**Finding the thickness of a hydrogen-capped film with (110) faces at which Si (diamond) reaches a target ionisation energy**

The question is at which thickness of a hydrogen-capped film with (110) faces the ionisation energy of Si (diamond) reaches 5.109 eV, within 0.020 eV. This can be answered with calculations using PBE in Quantum ESPRESSO 7.5. For the structures themselves, a relaxation with PBEsol was done first, and these calculations start from it. Only the following settings can be run: 3.8, 5.8, 7.7 and 9.6 Å.

Starting at 9.6 Å, the calculation gives 4.717 eV. At an end of the range, the first value was too low. There is nothing further out to try, so the search steps inward to 7.7 Å, where the value is 4.770 eV.

That moved in the right direction but not far enough. Going further, to 5.8 Å, gives 4.871 eV. The change was in the right direction, only too small. Continuing to 3.8 Å gives 5.112 eV. That falls within the tolerance around the target, which ends the search.